InAs (zinc blende): locating the biaxial strain in the (111) plane that yields a chosen mean nearest-neighbour distance

The aim is to find the biaxial strain in the (111) plane that brings the mean nearest-neighbour distance of InAs (zinc blende) to 2.6375 Å, within a tolerance of 0.0009 Å. The calculations are carried out with PBEsol in GPAW. Calculations could be carried out only at the following settings: -1.2, 0, +1.2 and +2.4 %.

The initial run at +1.2 % returned 2.6353 Å. Given that stretching a crystal usually moves its atoms apart, a value that is too low indicates on which side the next setting should lie. Accordingly, +2.4 % was chosen and gave 2.6375 Å. The result agrees with the target of 2.6375 Å within the tolerance, so no further runs are needed. The search took two runs.